This search looks for the biaxial strain in the (0001) plane that brings the volume per atom of TaMoSe2S2 (P-6m2) to 20.17 Å³, to within 0.10 Å³, using PBE+D3(BJ) in GPAW. Because runs can only be performed at -3, -1.5, 0, +1.5 and +3 %, the question comes down to choosing among these settings.

To begin with, a run at 0 % gives 19.23 Å³. So far the result is too low. Physics offers a guide here: stretching a crystal usually gives it more volume. Following that hint, the next run uses +3 % and yields 20.23 Å³.

That is within the tolerance, so the search ends there, after two runs. Between the runs, the value would hit exactly 20.17 Å³ at about +2.82 %.